Target: a density of states near the Fermi level of 0.57 states/eV per atom for Ta2N (P-31m), with a tolerance of 0.01 states/eV per atom. We vary the thickness of a film with (10-10) faces and calculate each case with PBEsol in the unnamed code. Only 4.6, 9.1, 13.7 and 18.2 Å are possible settings for a run here.

We start at 4.6 Å and get 0.72 states/eV per atom.
The first run used an end of the available range and gave a value above the target. Only settings on one side remain, so 13.7 Å is run next. It gives 0.57 states/eV per atom.
The result matches 0.57 states/eV per atom within the tolerance, which ends the search after two runs.